At which strain along [010] under uniaxial stress does the density of ScAl2GaN4 (Cm) reach 3.99 g/cm³? We allow a tolerance of 0.01 g/cm³ and find the answer with PBE calculations in SIESTA. We cannot choose any setting we like here. The only ones we can run are -4.5, -3, -1.5 and 0 %.

To start, we run the calculation at 0 %. It gives 3.90 g/cm³. The value so far is too low. We know that stretching a crystal usually lowers its density, so the next setting should lie on the side this points to. We try −1.5 %, which gives 3.92 g/cm³. The last step went the right way but not far enough, so the next run is at −3 %, further on. It gives 3.95 g/cm³. A linear estimate from the last two runs puts the target at about −5.0 %. The nearest setting we can use is −4.5 %, which gives 3.99 g/cm³. That result lies within the tolerance, and we can stop here. The search took four runs.